Hf2CoNi2Si4 (Imm2): mean nearest-neighbour distance against pressure

Aim: find the pressure at which Hf2CoNi2Si4 (Imm2) has a mean nearest-neighbour distance of 2.341 Å (tolerance 0.002 Å). Method: SCAN, run in VASP 6.6.1. Possible settings for the runs: 0, 2.5, 5 and 10 GPa only.

Began at 0 GPa and got 2.370 Å. The result is too high, and pressure usually brings the atoms closer together. Moved to 2.5 GPa accordingly, which gives 2.362 Å. The last two runs, joined by a straight line, meet the target at roughly 9.1 GPa. Using 10 GPa, the nearest available, gives 2.340 Å. This is close enough to 2.341 Å, so the search ends here, after three runs.

The table below gives every run, in the order carried out.

```
pressure (GPa)  mean nearest-neighbour distance (Å)
0                                             2.370
2.5                                           2.362
10                                            2.340
```